I want to know at which biaxial strain in the (001) plane the strain normal to the plane of LaPbB12 (P4/mmm) comes to 0.232 %, within 0.030 %. To find out, I run PBEsol calculations in VASP. The settings at which I am able to carry out runs are -2, -1, +1 and +2 %.

At +1 % the calculation gives −0.160 %. My result is too low at this point. Since a crystal that is stretched in a plane usually gets thinner across it, the next setting should be −2 %. It gives 0.321 %. A straight line through the last two runs reaches the target at about −1.4 %. The nearest setting available is −1 %, which gives 0.160 %. Neither −2 % nor −1 % gives a result within the tolerance, although the target of 0.232 % lies between them and no setting is available in between. The closest is −1 % with 0.160 %. Interpolating linearly, I estimate that the target is reached at about −1.4 %.